Which of 10 films with (100) faces has a minimum direct gap of 2.23 eV, within 0.07 eV? To find out, we calculate the minimum direct gap of one candidate after another with r2SCAN in VASP 6.6.1. For each candidate, the mean nearest-neighbour distance is already known from previous calculations. The values are:

\begin{tabular}{lrrr}
\hline
candidate & crystal structure & film & mean nearest-neighbour distance (Å) \\
\hline
AlInAsP(100) & Pmn2\_1 & 4.1 Å & 2.377 \\
AlIn2Sb3(100) & I-4m2 & 9.1 Å & 2.751 \\
GeSnO4(100) & P-42\_1m & 9.2 Å & 1.892 \\
Al2Ga3As5(100) & I-4m2 & 4.0 Å & 2.388 \\
ZnSiN2(100) & Pna2\_1 & 10.5 Å & 1.760 \\
In3SbAs2(100) & I-4m2 & 6.6 Å & 2.680 \\
Si2GeSnC2(100) & I-4m2 & 3.5 Å & 1.954 \\
AlGa4Sb5(100) & Imm2 & 4.3 Å & 2.607 \\
SiO2(100) & C222\_1 & 4.3 Å & 1.623 \\
Zn2CdS3(100) & Cmc2\_1 & 11.9 Å & 2.324 \\
\hline
\end{tabular}

Among films with (100) faces, a larger mean nearest-neighbour distance has mostly gone together with a smaller minimum direct gap in earlier results. The search uses this as a guide.

For AlGa4Sb5(100), the first crystal calculated, the result is 1.51 eV.

This is too low, so a crystal with a smaller mean nearest-neighbour distance is next: Al2Ga3As5(100), whose mean nearest-neighbour distance is 2.388 Å. It gives 2.07 eV.

A straight line through the last two results places the target at a mean nearest-neighbour distance of about 2.325 Å. The closest remaining candidate is Zn2CdS3(100) (2.324 Å), which gives 2.72 eV.

Since the value is too high, the next candidate is AlInAsP(100), with a larger mean nearest-neighbour distance of 2.377 Å. Its result is 2.21 eV.

This crystal is the one sought, and the search ends with four runs in total.